Searching point defects in crystals that contain palladium for a desired change in volume per atom

We searched 13 point defects in crystals that contain palladium for a change in volume per atom of 0.290 % (within 0.070 %). The change in volume per atom of each candidate was computed in turn with CHGNet 0.3.0 in the chgnet package. Each candidate's distance to the site's neighbours is already available from earlier calculations, and we list these values here.

| candidate | crystal structure | defect | mean distance to neighbours (Å) |
|---|---|---|---|
| PdPtSi2 | P2_1/m | 25% Ag | 2.75 |
| NiPdSi2 | Pmm2 | 12.5% C | 2.59 |
| PdS | P4_2/m | Fe-doped, cell of 32 atoms | 2.28 |
| CoPdO2 | R-3m | 25% Fe | 1.98 |
| Co2Pd | I4/mmm | 11.1% Cu | 2.64 |
| PdPt3Si2Ge2 | Pm | 12.5% Al | 2.75 |
| LuInPd | P-62m | 16.7% Sn | 2.78 |
| HfTaPd2Si4 | Pm | 12.5% Pt, −1% biaxial strain in the (100) plane | 2.67 |
| PdPt3 | Cu3Au type | 11.1% Cd | 2.85 |
| CaPdF6 | R-3 | Sc-doped, cell of 32 atoms | 2.07 |
| PdPt4 | C2/m | 12.5% Ni, +0.5% biaxial strain in the (001) plane | 2.76 |
| SrPd2Ge2 | I4/mmm | Ba-doped, cell of 25 atoms | 3.49 |
| CaPd2Ge2 | I4/mmm | 25% Ga | 2.55 |

Earlier results for point defects in crystals that contain palladium show that those with a larger distance to the site's neighbours mostly have a larger change in volume per atom, and we use this to guide the choice among them. The search starts with PdPtSi2 with 25% Ag, which gives 0.544 %. To bring the result down, we pick a crystal with a smaller distance to the site's neighbours, namely Co2Pd with 11.1% Cu (2.64 Å), and obtain −1.014 %. The value lies below the target, so we move to HfTaPd2Si4 with 12.5% Pt, whose larger distance to the site's neighbours of 2.67 Å should help. It gives 0.262 %. That result lies within the tolerance, which makes this crystal the one sought. The search took three runs in total.